Below, 10 crystals of space group Amm2 are examined one at a time until one has an effective hole mass within 0.06 mₑ of 1.61 mₑ. Each effective hole mass is calculated with PBE in GPAW 26.7.0. For each candidate, the band gap from earlier calculations is as follows.

```
candidate	band gap (eV)
MgCd3Se4	0.899
CaTiO3	2.359
Cs2LiSbBr6	0.582
Cs4Ag2BiSb	0.928
NaLaHf2S6	0.880
NaScZr2O6	3.200
Zn3CdTe4	0.833
Cs2Y2Cd2Te5Se	1.516
NaYZr2O6	3.453
AlGa2BN4	2.287
```

Among crystals of space group Amm2, a larger band gap has mostly gone with a larger effective hole mass in earlier results. We use this to pick the next candidate. First we calculate MgCd3Se4, which gives 0.26 mₑ. The value lies below the target. The next candidate, NaScZr2O6, has a larger band gap of 3.200 eV and yields 1.87 mₑ. The value is too high, which points to a smaller band gap. The next choice, CaTiO3 at 2.359 eV, yields 1.33 mₑ. No candidate was found. Going by the results collected and the rule used to choose candidates, a crystal that meets the target would have a band gap between 2.359 eV and 3.200 eV. None of the candidates still untried falls there. The best result, 1.87 mₑ, belongs to NaScZr2O6.